**Finding the biaxial strain in the (010) plane that gives Fe3Co2Ni2 (Cm) a set volume per atom**

LAMMPS calculations with EAM guide the search. The target is a volume per atom of 12.03 Å³ for Fe3Co2Ni2 (Cm), within 0.03 Å³. We vary the biaxial strain in the (010) plane. We restrict the search to the settings we can compute, which are 0, +1.5, +3 and +4.5 %.

We begin with 0 %. This gives 11.39 Å³. Our current result is too low. Because stretching a crystal usually gives it more volume, we choose +3 % next. That run gives 11.82 Å³. We draw a straight line through the last two results. It hits the target near +4.5 %. We run at +4.5 %, the closest setting, and get 12.02 Å³. This lies within the tolerance of the target, so the search ends.